# Picking out a crystal with the right formation energy from crystals that contain gold

Which of these 9 crystals that contain gold has a formation energy of -0.036 eV/atom, to within 0.009 eV/atom? To find out, we calculate the formation energy for one candidate at a time, using PBEsol in VASP. The table below lists the mean atomic mass of each candidate, which is already known:

| candidate | structure | mean atomic mass (u) |
|---|---|---|
| AgAuPt2 | Pmm2 | 173.8 |
| AlAu5 | P-62m | 168.6 |
| Au3Sn | Fm-3m | 177.4 |
| In7Au4Sb | Amm2 | 142.8 |
| Sc2V2NiAu | P4/mmm | 74.6 |
| Zr4AuP | P4/mcc | 98.8 |
| Cu3Au3Sn2 | R-3m | 127.4 |
| AlAgAu5Sn | R3m | 154.8 |
| AlAuTeSe | P4mm | 107.6 |

Earlier calculations on crystals that contain gold show a trend that guides our choice: crystals of this kind with a higher mean atomic mass mostly have a higher formation energy.

First we take Zr4AuP, for which the formation energy is -0.769 eV/atom.

Too low. So the next pick has a higher mean atomic mass. Au3Sn, with 177.4 u, gives -0.042 eV/atom.

This falls within the tolerance, so the search is complete after two runs, and this crystal is our answer.